# Biaxial strain in the (001) plane as a route to a target volume per atom in Hf2Au (I4/mmm)

At which biaxial strain in the (001) plane does the volume per atom of Hf2Au (I4/mmm) reach 19.931 Å³, within 0.010 Å³? Calculations with PBEsol in the unnamed code answer this. Only 0, +0.8, +1.6 and +2.4 % are possible as settings for the runs.

Starting at 0 %, the calculation gives 19.830 Å³. So far the result is too low. It is known that stretching a crystal usually gives it more volume. This points to +0.8 % as the next setting, which gives 19.933 Å³. That meets the target within the tolerance, so the search finishes with two runs. If one interpolates between the runs, exactly 19.931 Å³ falls at about +0.784 %.